Finding the biaxial strain in the (010) plane that gives Y2Sc2Ga2InN7 (Imm2) a target minimum direct gap

Target: a minimum direct gap of 1.113 eV for Y2Sc2Ga2InN7 (Imm2), within 0.010 eV. Setting varied: biaxial strain in the (010) plane. Each run is calculated with PBEsol in the unnamed plane-wave code. The workflow accepts -1, 0, +1 and +2 % as settings and no others.

A first calculation at -1 % gives 1.166 eV. With the first run at an end of the range and its value too high, only one direction is left to explore. The workflow continues with 0 %: 1.109 eV. This is within the tolerance of the target, and the search ends after two runs. Exactly 1.113 eV would follow at about -0.07 %, by interpolation between the runs.